### A search over pressure for a target mean nearest-neighbour distance of RuAs2 (Pnnm)

At which pressure does RuAs2 (Pnnm) have a mean nearest-neighbour distance of 2.417 Å, within 0.003 Å? We answer this question with PBEsol calculations in GPAW. The calculations are possible at 0, 4, 8 and 16 GPa and at no other setting.

At 0 GPa, our first run yields 2.434 Å. The current value is too high, and pressure usually brings the atoms closer together. The next setting is therefore 4 GPa. It returns 2.416 Å. The run at 4 GPa gives 2.416 Å and so meets the target. In all, we make two runs.